We look for the biaxial strain in the (001) plane that gives Mn2FeCo3Ni6 (Pmm2) a density of 8.56 g/cm³, to within 0.01 g/cm³. Each run is a PBE calculation in the unnamed plane-wave code. For this search, the available settings are -0.8, 0, +0.8 and +1.6 %. Values in between cannot be calculated.

The first run, at +0.8 %, gives 8.50 g/cm³. Here the result is too low. It is known that stretching a crystal usually lowers its density. Following this, we try 0 %. It yields 8.56 g/cm³. This is within the tolerance. The search ends.